The question was at which share of Cl replaced by Br the mean nearest-neighbour distance of AuCl (I4_1/amd) reaches 2.349 Å, within 0.006 Å. We answered it with PBE+D3(BJ) calculations in VASP 6.6.1. Runs were only possible at 0, 25, 50, 75 and 100 %.

The search began at 100 %. The result was 2.433 Å. After the first run at the end of the range gave too high a value, the only settings left were on one side of it. We ran 50 % next. The result was 2.347 Å. With that, the target was met and the search was closed.